Which of these 8 films with (11-20) faces that contain tellurium has an electron affinity of 3.7 eV, within 0.1 eV? The electron affinity is calculated with PBE in CP2K 2026.2, one candidate at a time. The crystal structures were relaxed with PBEsol before these calculations.

The band gap of every candidate is already known from earlier calculations:

```
candidate            crystal structure                     film  band gap (eV)
Y4TeSeC2(11-20)                      –   7 Å, Te at the surface          0.701
CaMgTe2(11-20)                    P3m1                    7.1 Å          2.254
ZnCd2Te2S(11-20)                  P3m1                    6.5 Å          1.716
Cd5Te2SeS2(11-20)                  R3m                    8.7 Å          1.447
Mg5Zn5Te4Se6(11-20)                  –  10 Å, Te at the surface          2.280
GeSnTe2(11-20)                     R3m                    4.3 Å          0.363
GeSn2Te2S(11-20)                  P3m1                    6.3 Å          0.349
Pb3TeSeS(11-20)                   P3m1                   10.9 Å          0.617
```

Among films with (11-20) faces that contain tellurium, a larger band gap has mostly gone with a smaller electron affinity in earlier results, and the search uses that as a guide.

We start with Y4TeSeC2(11-20), which gives 2.9 eV. That is too low, so next comes a crystal with a smaller band gap: GeSn2Te2S(11-20), at 0.349 eV. It gives 4.1 eV. Drawing a straight line through the last two points, the target should sit near a band gap of 0.466 eV. GeSnTe2(11-20) is nearest among those left, with 0.363 eV, and comes out at 3.7 eV. This is the crystal the search was after, found after three runs.